We have 9 crystals that contain bismuth. We want one whose maximum zone-centre phonon frequency without LO shift is 228.3 cm⁻¹, give or take 20.0 cm⁻¹. Candidates are calculated one by one with PBEsol in SIESTA 5.4.2.

Below is the bulk modulus for each candidate. These values come from earlier calculations.

| candidate | structure | bulk modulus (GPa) |
|---|---|---|
| Ca3Ag3BiP2 | P-6 | 71.1 |
| MgGeBi2 | I-42d | 36.8 |
| Na3BiSe4 | I-43m | 22.7 |
| Tl4Bi3Sb | I4/mmm | 45.5 |
| Mg2Bi | P6/mmm | 40.2 |
| Al2BiAs | P-4m2 | 54.2 |
| Zn2PbBi | Pm | 57.5 |
| Ba2YBiO6 | Fm-3m | 122.9 |
| GaBiO3 | P6_3/mmc | 151.1 |

Earlier results for crystals that contain bismuth show a pattern. Those with a higher bulk modulus mostly have a higher maximum zone-centre phonon frequency without LO shift. This guides our choice.

Our first choice is Tl4Bi3Sb. The calculation gives 84.2 cm⁻¹. The value falls short. We choose Ca3Ag3BiP2 next, since its bulk modulus, 71.1 GPa, is higher. It gives 246.1 cm⁻¹. That matches 228.3 cm⁻¹. The search ends after two runs.